### Candidates for a target surface energy among films with (100) faces

Candidates: 14 films with (100) faces. The surface energy of each is calculated in turn with r2SCAN in the unnamed plane-wave code until one reaches 1.77 J/m² within 0.06 J/m². Candidate mean nearest-neighbour distances from earlier calculations are tabulated below.

| candidate | crystal structure | film | mean nearest-neighbour distance (Å) |
|---|---|---|---|
| Cu3SbTe4(100) | I-42m | 12.1 Å | 2.56 |
| Y2ScInN4(100) | I-4m2 | 12.0 Å | 2.28 |
| SrTiO3(100) | I4/mcm | 5.6 Å | 1.96 |
| SrCl2(100) | Pnnm | 16.5 Å | 2.87 |
| RuB2(100) | Pmmn | 4.3 Å | 1.86 |
| KLaTiO4(100) | P4/nmm | 7.6 Å | 2.09 |
| BaSrCa2Sb2O(100) | I4mm | 9.6 Å | 2.74 |
| Na4MgTe2Cl2(100) | I4/mmm | 8.8 Å | 2.76 |
| Sr5TeSe4(100) | I4/m | 5.0 Å | 3.01 |
| Sr2Fe2Se2OF2(100) | I4/mmm | 8.0 Å | 2.30 |
| SrS3(100) | Aea2 | 6.7 Å | 2.30 |
| NiPdSiGe(100) | Pmn2_1 | 10.0 Å | 2.33 |
| In(100) | I4/mmm | 16.8 Å | 3.25 |
| YScSb(100) | P4/nmm | 4.3 Å | 3.04 |

For films with (100) faces, earlier results show that those with a larger mean nearest-neighbour distance mostly have a lower surface energy. The next candidate is chosen on this basis.

BaSrCa2Sb2O(100) is calculated first. Its surface energy is 0.88 J/m².

The result is below the target, so the next candidate has a smaller mean nearest-neighbour distance: KLaTiO4(100), at 2.09 Å. It gives 0.91 J/m².

To raise the value, a crystal with a smaller mean nearest-neighbour distance is taken: RuB2(100), at 1.86 Å. Its result is 2.88 J/m².

By a linear estimate from the last two results, the target lies at a mean nearest-neighbour distance near 1.99 Å. SrTiO3(100), at 1.96 Å, is the closest remaining candidate and gives 1.07 J/m².

Search closed without a match. The results so far and the search rule place the wanted crystal at a mean nearest-neighbour distance between 1.86 Å and 1.96 Å. None of the untried candidates falls in that interval. Closest result: SrTiO3(100), at 1.07 J/m².